The aim is the biaxial strain in the (001) plane that brings the in-plane stress of Ni3RuSiGe3 (Pm) to 6.2 GPa, within 0.7 GPa. Calculations with PBEsol in GPAW 26.7.0 answer this. Computations were restricted to -2.4, -1.2, +1.2 and +2.4 %.

The first run, at +1.2 %, gives 3.2 GPa. The result is too low. It is known that more stretching needs more tensile stress, which points to +2.4 %. The run at +2.4 % gives 6.1 GPa. The target of 6.2 GPa is thus met within tolerance, after two runs.